For SrF2 (fluorite), the thickness of a film with (111) faces is to be found at which the electron affinity equals 1.36 eV within 0.01 eV. Runs are made with PBE in Quantum ESPRESSO 7.5. Calculations are available only at the settings 6.8, 10.1, 13.5 and 16.9 Å.

A first calculation is made at 16.9 Å, with the result 1.31 eV.

The first run was made at an extreme of the available settings, and the value obtained was too low. Only the settings on one side therefore remain, and 10.1 Å is taken next. It gives 1.36 eV.

With 1.36 eV at 10.1 Å, the result lies within the tolerance, and the search ends after two runs.